Among 13 crystals that contain carbon, a crystal with an elastic constant C44 of 52.78 GPa, within 7.00 GPa, is sought. The candidates are calculated individually with MACE-MPA-0 in MACE.

The formation energy of each candidate is known from earlier calculations and is listed below.

| candidate | structure | formation energy (eV/atom) |
|---|---|---|
| HfTaAlC | P-6m2 | -0.638 |
| VCrCN | P4/mmm | -0.478 |
| VWC2 | P-3m1 | -0.167 |
| TiNbWC3 | P3m1 | -0.477 |
| Ru4Si3C | R3 | -0.229 |
| Na6CS | P-6m2 | 0.118 |
| HfVWC2 | R3m | -0.368 |
| TiTa6SiC4 | P-6m2 | -0.518 |
| ZrVC2 | P4/mmm | -0.467 |
| VWC2 | P-4m2 | 0.152 |
| Zr4AlC3 | P6_3/mmc | -0.796 |
| In2CO | P-6m2 | -0.072 |
| Zr3Hf2C5 | R-3m | -0.936 |

Among crystals that contain carbon, a higher formation energy has in earlier results mostly gone together with a lower elastic constant C44. The search makes use of this tendency.

The search starts with HfTaAlC, and the result is 103.18 GPa. Being too high, the last result points to a higher formation energy. HfVWC2, with -0.368 eV/atom, is calculated next and gives 81.58 GPa. The straight line through the two most recent results reaches the target near a formation energy of -0.008 eV/atom. In2CO, with -0.072 eV/atom, is the closest candidate left. Its result is 47.39 GPa. This candidate satisfies the target within the tolerance, which completes the search after three runs.